The aim is to find, among 11 crystals that contain zirconium, a crystal whose formation energy is within 0.100 eV/atom of -1.358 eV/atom. Each candidate is calculated in turn with LDA in CP2K 2026.2. Values of mean nearest-neighbour distance for all candidates, taken from earlier calculations, are as follows.

```
candidate           mean nearest-neighbour distance (Å)
Zr3N4 (I-43d)                                     2.051
ZrSe2 (P2_1/c)                                    2.632
ZrTiGe2O6 (P4/mmm)                                2.078
ZrO2 (P4_2/mnm)                                   2.079
Zr2CN (Pnma)                                      2.288
ZrSnO4 (I4_1/a)                                   1.984
ZrGe3O8 (C2/m)                                    1.891
ZrGe (Pnma)                                       2.655
ZrAg (P4/nmm)                                     2.855
ZrO2 (I4_1/amd)                                   2.049
ZrVSe4 (Pc)                                       2.506
```

The choice uses the trend found earlier for crystals that contain zirconium: a larger mean nearest-neighbour distance mostly comes with a higher formation energy. First, ZrO2 (I4_1/amd) is calculated, giving -3.747 eV/atom. Too low. The next candidate has a larger mean nearest-neighbour distance: ZrSe2, at 2.632 Å, gives -1.319 eV/atom. This result is within tolerance of the target, so this is the crystal sought.